## Films that contain tellurium with a prescribed electron affinity

An electron affinity of 2.91 eV, within 0.04 eV, is sought among 11 films that contain tellurium, calculating the candidates one by one with HSE06 in the unnamed plane-wave code.

Earlier calculations give the band gap of each candidate, as listed in the table below.

| candidate | crystal structure | film | band gap (eV) |
|---|---|---|---|
| AuSbTe(110) | C2/c | 12.6 Å | 0.716 |
| In2GeTe(110) | I-42d | 4.5 Å | 1.781 |
| Sr5TeSe4(100) | I4/m | 9.9 Å | 2.994 |
| MgHgTe2(110) | I-42d | 6.8 Å | 2.243 |
| Mg2CdHgTe4(11-20) | P3m1 | 11.4 Å | 2.128 |
| MgZn2Hg2Te5(100) | I-4m2 | 8.9 Å | 1.732 |
| Sc2TeS2(010) | Immm | 12.6 Å | 1.925 |
| Zn4CdTe4Se(100) | Imm2 | 6.4 Å | 2.559 |
| GeSn4Te5(100) | I4 | 4.9 Å | 0.861 |
| Zn4BeTe2Se3(100) | Imm2 | 4.0 Å | 2.975 |
| ZnBeTe2(110) | I-42d | 8.3 Å | 2.797 |

The choice is guided by earlier results for films that contain tellurium, in which the electron affinity is mostly smaller where the band gap is larger. The calculation for AuSbTe(110), taken first, yields 4.28 eV. Since the result lies above the target, the next candidate should have a larger band gap. The choice is Zn4CdTe4Se(100) (2.559 eV), giving 3.30 eV. Since the result is too high, Sr5TeSe4(100) is taken next, with its larger band gap of 2.994 eV. It gives 1.94 eV. Drawn through the last two results, a straight line meets the target at a band gap of about 2.684 eV. Nearest among those left is ZnBeTe2(110), at 2.797 eV. It yields 3.00 eV. The last two results, joined by a straight line, point to a band gap of about 2.814 eV. Of the remaining crystals, Zn4BeTe2Se3(100), with 2.975 eV, is closest and gives 2.91 eV. This crystal matches the target, and the search ends here.